The pressure at which the volume per atom of Hf3Ti3N4 (R32) attains 12.05 Å³, within 0.04 Å³, was located by means of PBEsol calculations in VASP. Runs are available at 0, 4, 8 and 16 GPa and at no other settings.

The search started at 0 GPa, where the value obtained was 12.25 Å³. The value obtained so far was too high. Since pressure lowers the volume per atom, the next run used 4 GPa, which gave 12.05 Å³. With this value inside the tolerance, the search was concluded.